# Finding the biaxial strain in the (0001) plane that gives Mo2TeSe2S (P3m1) a chosen mean nearest-neighbour distance

At which biaxial strain in the (0001) plane does the mean nearest-neighbour distance of Mo2TeSe2S (P3m1) come to 2.533 Å, within 0.001 Å? The following runs with PBE+D3(BJ) in VASP 6.6.1 settle this. The workflow can run calculations only at -1.6, -0.8, 0, +0.8 and +1.6 %.

A first run at -0.8 % yields 2.517 Å. So far the result is too low, and stretching a crystal usually moves its atoms apart. The search therefore moves to +0.8 %, on the side that corrects this, and obtains 2.528 Å.

A straight line through the last two runs reaches the target at about +1.53 %. The nearest setting available is +1.6 %, which gives 2.533 Å. With that, the target is reached within the tolerance and the workflow stops.